The aim is the strain along [010] under uniaxial stress at which SiGeN2O (P2_1) has a minimum direct gap of 3.856 eV, to within 0.010 eV. Calculations use optB88-vdW in CP2K. Geometries come from a prior relaxation with PBEsol. The available settings are -2, -1, 0, +1 and +2 %. No other setting can be run.

Starting at 0 %, the result is 3.767 eV.
That is too low, and one run does not show which way to go, so a second run follows at +2 %. It gives 3.618 eV.
Drawing a straight line through the last two results puts the target near -1.2 %. The run at -1 %, the nearest setting, gives 3.815 eV.
The last two runs, joined by a straight line, point to about -1.6 %. At -2 %, the nearest available setting, the result is 3.858 eV.
This is within the tolerance. The search is complete after four runs.